### Finding a crystal with a given density among crystals of three elements

The question is which of 8 crystals of three elements reaches a density of 2.5 g/cm³, to within 0.2 g/cm³. Each candidate is calculated separately with PBE, using VASP.

The following table shows each candidate with its known mean atomic mass.

| candidate | structure | mean atomic mass (u) |
|---|---|---|
| La2LuN3 | P-3m1 | 82.47 |
| YGe2S3 | P6mm | 55.06 |
| RuReP4 | F-43m | 68.53 |
| Na4HF3 | Pm-3m | 18.75 |
| HfSnO4 | P-4m2 | 60.20 |
| LiMg6Mo | R-3 | 31.09 |
| MgCdSe | Cmmm | 71.90 |
| CsCrBr3 | cubic perovskite | 84.92 |

The choice is guided by earlier results for crystals of three elements. In these, the crystals with a higher mean atomic mass mostly also have a higher density.

The first calculation is for HfSnO4 and gives 8.6 g/cm³. The result is above the target. The next choice is a crystal with a lower mean atomic mass: Na4HF3, at 18.75 u. It gives 2.4 g/cm³. This matches the target of 2.5 g/cm³ within the tolerance, so this crystal is the one we are looking for.